The question here is at which biaxial strain in the (11-20) plane the mean nearest-neighbour distance of Al2SbAs (R3m) reaches 2.516 Å, within 0.003 Å. Calculations with TPSS in VASP 6.6.1 answer it. Since the calculations can only be done at -2, -1, 0, +1 and +2 %, the question really comes down to which of these settings gets closest.

At 0 %, the starting point, the result is 2.532 Å. The current result is too high, and stretching a crystal usually moves its atoms apart. Putting those two together, the next setting to try was -2 %. It gave 2.499 Å. From the last two runs, a linear estimate gives about -1.0 %. Taking the nearest available setting, -1 %, the result is 2.515 Å. That is within the tolerance, so the search stops here.